Using PBEsol in Quantum ESPRESSO 7.5, we look for the pressure at which the mean nearest-neighbour distance of NaSbF6 (Fm-3m) equals 1.939 Å to within 0.002 Å. For this question the available settings are 0, 1.5, 3 and 6 GPa. Intermediate values cannot be run.

At 0 GPa, the first calculation gives 1.958 Å.

The result so far is too high, and pressure usually brings the atoms closer together. On that basis the search continues with 1.5 GPa, which returns 1.944 Å.

We need to go further in the same direction, and 3 GPa gives 1.933 Å.

Between the neighbouring settings 1.5 GPa and 3 GPa the result crosses the target of 1.939 Å, but neither run is within the tolerance. We therefore report the closer one, 1.5 GPa, with 1.944 Å. A straight line through the two results suggests the target lies at about 2.2 GPa.